On the choice of pressure that gives AlGaIn2S6 (R3) a desired lattice parameter a

This section follows a search for the pressure that gives AlGaIn2S6 (R3) a lattice parameter a of 6.383 Å, within 0.004 Å, the lattice parameter a being calculated with PBE in VASP. At our disposal are runs at the settings 0, 1, 2 and 4 GPa and at no others, and it is within this set that the answer has to be found.

The search opens with a run at 0 GPa, which gives 6.408 Å. It is known that pressure usually shortens the lattice parameters. With the current value too high, this fixes the side on which the search must continue, and the run with 2 GPa returned 6.362 Å. A straight line through the last two runs reaches the target at about 1.1 GPa. The nearest available setting is 1 GPa, which gives 6.384 Å. This lies within the tolerance, and the search ends here.